# Dependence of the distance to the site's neighbours of GeO2 (rutile) on share of O replaced by F

At which share of O replaced by F does the distance to the site's neighbours of GeO2 (rutile) equal 1.90 Å, within 0.02 Å? The question is answered by PET-OMAD-S calculations in UPET. Results may be obtained at 0, 6.25, 12.5 and 25 %, but not at intermediate or other settings.

The first run, at 6.25 %, gives 2.07 Å. Since the value is too high and its dependence on the setting is not yet known, a further run is made at 12.5 %. It gives 2.11 Å. The next run reverses direction, to 0 %, as the last step moved away from the target. It gives 1.90 Å. This satisfies the tolerance. In total the search comprised three runs.

The table below lists each run in the sequence in which it was performed.

| share replaced (%) | mean distance to neighbours (Å) |
|---|---|
| 6.25 | 2.07 |
| 12.5 | 2.11 |
| 0 | 1.90 |